## A wanted formation energy among crystals that contain cadmium: search notes

Aim: find which of 15 crystals that contain cadmium reaches a formation energy of −0.27 eV/atom, give or take 0.06 eV/atom. Method PBEsol, program GPAW 26.7.0, one crystal at a time. Earlier calculations give the following mean nearest-neighbour distance for the candidates:

| candidate | mean nearest-neighbour distance (Å) |
|---|---|
| MgCdHgS3 (P3m1) | 2.4893 |
| Cd3Mo (Cu3Au type) | 2.9440 |
| Ca4Li2ZnCd (R-3m) | 3.2287 |
| MgCd2SeS2 (P3m1) | 2.5025 |
| ZnCdF4 (Cmmm) | 2.0609 |
| ZnCdSe2 (Cm) | 2.4895 |
| CdHgS2 (F-43m) | 2.5306 |
| CdSnTeS (P3m1) | 2.7092 |
| Cd5SeS4 (Imm2) | 2.5274 |
| K4CdAsP (R3m) | 2.9223 |
| Mg2CdCu (Heusler) | 2.8371 |
| ZnCd2Sn3O6 (Cm) | 2.1076 |
| ZnCdSn2O6 (R3) | 2.0607 |
| CdAu2Sn (F-43m) | 2.9602 |
| In3Cd5 (P3m1) | 3.0971 |

In earlier results for crystals that contain cadmium, mean nearest-neighbour distances and formation energies mostly rise together, a larger mean nearest-neighbour distance with a higher formation energy. That guides which candidate I try.

I start with Mg2CdCu: −0.06 eV/atom. Too high, so next a crystal with a smaller mean nearest-neighbour distance: CdSnTeS, at 2.7092 Å. It gives −0.27 eV/atom. This is the crystal I was looking for, and the search ends after two runs.